For FeCoB2 (P2_1/m), the strain along [010] under uniaxial stress is sought at which the uniaxial stress comes to -4.00 GPa, with a tolerance of 0.40 GPa. Each run uses PET-OMat-S as implemented in UPET. The available runs are restricted to the settings -1.5, -0.75, +0.75 and +1.5 %.

The first run, at -0.75 %, gives -1.83 GPa. As the current value is too high and more stretching needs more tensile stress, the search moves to -1.5 %. The result there is -3.87 GPa. This meets the target within the tolerance, and the search is concluded.